Screening crystals that contain zirconium for a target Young's modulus

This entry searches 10 crystals that contain zirconium for one with a Young's modulus of 126 GPa, within 10 GPa. Each candidate is calculated in turn with PET-OMAD-S in UPET 0.3.1. Here are the candidates together with their mean nearest-neighbour distance, as found in earlier calculations.

```
candidate,structure,mean nearest-neighbour distance (Å)
ZrHfIn2,Pmc2_1,2.8420
BaZrO3,cubic perovskite,2.2647
ZrPd2PtGe2,P2/m,2.6208
ZrTi2CN2,I4/mmm,2.1050
Zr4AuP,P4/mcc,2.7342
BaZrAg2Sb4,P4mm,2.9677
Zr2HfN3,P-6m2,2.2567
ZrHfIn2,P2_1/m,2.8422
Zr2TaGe2,P4/mbm,2.6371
ScZrCo4Si4,Cmmm,2.3496
```

The choice here is guided by earlier results for crystals that contain zirconium, where a larger mean nearest-neighbour distance has mostly come with a lower Young's modulus.

First up is Zr2TaGe2, with a result of 192 GPa.

To bring the value down, a crystal with a larger mean nearest-neighbour distance is needed. ZrHfIn2 (P2_1/m), with a mean nearest-neighbour distance of 2.8422 Å, gives 120 GPa.

That matches 126 GPa within the tolerance, so this crystal is the one sought, found after two runs.